Using GPAW at the PBE0@PBE level, we calculate the band gap of 15 crystals that contain molybdenum one at a time until a value of 4.06 eV, within 0.08 eV, is found. All structures had been optimised with rev-vdW-DF2 before the present calculations.

Known values of the mean atomic mass for all candidates are summarised as follows.

```
candidate        mean atomic mass (u)
Mo4Te7Se (Pm)                  113.00
WMoTe3Se (P3m1)                123.59
Mo2SeS3 (P3m1)                  61.18
WMo3Te8 (P-6m2)                124.37
WMo2S6 (P3m1)                   63.12
MoTeSe (P6_3mc)                100.84
Mo2Te3Se (P3m1)                108.95
MoO3 (Pnma)                     35.99
WMoO6 (Pmc2_1)                  46.97
WMo3Te8 (Pmm2)                 124.37
WMo3Se8 (P-6m2)                 91.95
WMoO6 (Amm2)                    46.97
MoTeSe (P3m1)                  100.84
Mo4Te2SeS5 (Cm)                 73.19
WMoSeS3 (Pm)                    75.82
```

Among crystals that contain molybdenum, previous calculations show that a higher mean atomic mass generally accompanies a smaller band gap. The selection is informed by this correlation.

For the first candidate, WMo3Se8, the calculated band gap is 1.95 eV. The result is below the target, so MoO3, with a lower mean atomic mass of 35.99 u, is calculated next and gives 4.04 eV. Agreement with 4.06 eV is achieved within the tolerance, identifying this crystal as the one sought.